To determine the biaxial strain in the (110) plane that gives PbTiO3 (P4mm) a density of 7.88 g/cm³ (within 0.02 g/cm³), I performed calculations with PBEsol in VASP. Calculations are available only at the following settings: 0, +1, +2 and +3 %.

The run at +3 %, with which I began, gives 7.65 g/cm³.

The search has so far produced a value that is too low. As stretching a crystal usually lowers its density, the setting to try next is +2 %. Its result is 7.77 g/cm³.

The straight line through the previous two results meets the target near +1.1 %. I chose +1 % as the closest setting and obtained 7.88 g/cm³.

This lies within the tolerance of the target, so I end the search here, after three runs.